For Ge (R-3), the biaxial strain in the (0001) plane was sought at which the calculated density equals 5.531 g/cm³ within 0.020 g/cm³. All runs used PBE in GPAW 26.7.0. Only the settings 0, +1, +2 and +3 % were accessible in the calculations.

A value of 5.575 g/cm³ is obtained in the first run, at 0 %.

The value obtained so far is too high. Since stretching a crystal usually lowers its density, the next run uses +1 %, which gives 5.498 g/cm³.

For the neighbouring settings 0 % and +1 %, the results lie on either side of 5.531 g/cm³, yet neither is close enough. The search therefore ends without a match. The nearest result, 5.498 g/cm³, belongs to +1 %, and a linear estimate puts the target at about +0.6 %.